The task is to find the strain along [001] under uniaxial stress at which NaBr (rock salt) has a volume per atom of 26.564 Å³, to within 0.040 Å³, using calculations with r2SCAN in GPAW 26.7.0. The set of possible settings is fixed: runs can be made at -2, -1, 0, +1 and +2 %, but not at any other value.

As a starting point we take 0 %, and the result is 26.359 Å³.

Our current result is too low, and we know that stretching a crystal usually gives it more volume. This tells us which side of the range to search, and the next run, with +1 %, gives 26.537 Å³. This lies within the tolerance of the target, so the search ends here.